Search among crystals with the zinc-blende structure for a target band gap

Which of 16 crystals with the zinc-blende structure has a band gap of 3.319 eV, within 0.070 eV? The band gap is calculated with revPBE in GPAW, one candidate at a time. Geometries: taken from a prior relaxation with PBEsol.

Each candidate's mean atomic mass, known beforehand, is listed below.

| candidate | mean atomic mass (u) |
|---|---|
| ZnTe | 96 |
| FeSi | 42 |
| BAs | 43 |
| GaSb | 96 |
| InP | 73 |
| AlN | 20 |
| InTe | 121 |
| CdSe | 96 |
| InAs | 95 |
| GaP | 50 |
| SiGe | 50 |
| GaBi | 139 |
| InSb | 118 |
| ZnSe | 72 |
| GeSn | 96 |
| LuS | 104 |

For crystals with the zinc-blende structure, a higher mean atomic mass has mostly gone with a smaller band gap in earlier results. This guides the choice here.

Run 1: InAs, with a band gap of 0.000 eV.

Going to a lower mean atomic mass because the value is too low: FeSi, mean atomic mass 42 u, result 0.000 eV.

Since the last result is too low, tried AlN (a lower mean atomic mass, 20 u) and got 3.328 eV.

This is the crystal sought (target 3.319 eV). Search stopped after three runs.